### Rh (fcc): basal-plane Drude plasma energy as a function of biaxial strain in the (001) plane

For Rh (fcc), the biaxial strain in the (001) plane was sought at which the basal-plane Drude plasma energy equalled 10.315 eV to within 0.020 eV. The basal-plane Drude plasma energy was calculated with r2SCAN using the unnamed plane-wave code. The calculations were restricted to -1.5, -0.75, +0.75 and +1.5 %, and no other settings were available.

The initial setting was -1.5 %, for which 10.435 eV was obtained. Because the opening run sat at an extreme of the range and its result exceeded the target, the search continued from the one side left open. Setting -0.75 % was tried next and yielded 10.370 eV. The direction of the last step was correct, but the target had not yet been reached. A run at +1.5 % gave 10.185 eV. As the target was between the results obtained at -0.75 % and +1.5 %, the setting +0.75 % was tried next, giving 10.247 eV. Between the neighbouring settings -0.75 % and +0.75 % the value passed the target of 10.315 eV, yet both results remained outside the tolerance. Setting -0.75 % gave the closest value, 10.370 eV, and a straight line through the two results reached the target near -0.08 %.